## Target minimum direct gap of Al2Ru (Fddd): scan over pressure

We searched for the pressure that brought the minimum direct gap of Al2Ru (Fddd) to 1.758 eV, within 0.005 eV, using HSE06@PBE calculations in GPAW 26.7.0. The crystal structures had been relaxed beforehand with PBEsol. Calculations were possible only at 0, 2, 4 and 8 GPa, so the search was restricted to these settings.

The search began with a run at 8 GPa and a result of 1.824 eV.

The opening run sat at one end of the range of settings, and its result was too high. That left settings on one side only, and the run at 2 GPa that followed gave 1.758 eV. This was close enough to the target, and we stopped the search at that point.